### Tuning the volume per atom of BeS (zinc blende) by strain along [111] under uniaxial stress

The aim is to find the strain along [111] under uniaxial stress that brings the volume per atom of BeS (zinc blende) to 14.26 Å³, to within 0.01 Å³. Each run is a calculation with PBEsol in VASP. Calculations are available only at 0, +0.8, +1.6 and +2.4 %.

The calculation at 0 %, the first in the series, gives 14.18 Å³.

The value found up to this point is too low. Stretching a crystal usually gives it more volume, so the search moves to +0.8 %, where the result is 14.26 Å³. This meets the target of 14.26 Å³ within the tolerance, which ends the search.